Among 9 films that contain zinc, the task is to identify a crystal whose electron affinity equals 3.718 eV within 0.030 eV. Each candidate in turn is calculated with PBE in GPAW 26.7.0 with local orbitals. All structures entering these calculations had previously been relaxed with PBEsol. Earlier calculations provide the band gap of each candidate, and the table below summarises them.

```
candidate       crystal structure                    film  band gap (eV)
TiZnO3(10-11)                 R-3                   8.4 Å            2.7
MgZnHgTe3(100)               Imm2                   6.7 Å            1.4
CaZn2Sb2(0001)                  –  8 Å, Zn at the surface            0.3
ZnCdSe2(11-20)               P3m1                   8.3 Å            1.9
ZnBeS2(11-20)                 R3m                   5.4 Å            2.6
Na2Zn2S3(010)              P2_1/c                   3.5 Å            2.6
MgZnO2(100)                Pmn2_1                   4.9 Å            2.2
ZnO(001)                rock salt                  10.7 Å            0.8
ZnSe(110)             zinc blende                   8.0 Å            2.0
```

Earlier results for films that contain zinc indicate that a larger band gap mostly goes together with a smaller electron affinity. The choice of candidates was based on this.

Starting with Na2Zn2S3(010), the calculated electron affinity is 2.128 eV. Since the result lies below the target, the next candidate should have a smaller band gap. This is CaZn2Sb2(0001), with 0.3 eV, and its calculation gives 4.774 eV. The last two results define a straight line that reaches the target at a band gap of about 1.2 eV. Of the candidates not yet calculated, MgZnHgTe3(100) (1.4 eV) is closest, and its result is 3.732 eV. This crystal is therefore the one that was sought, found after three runs.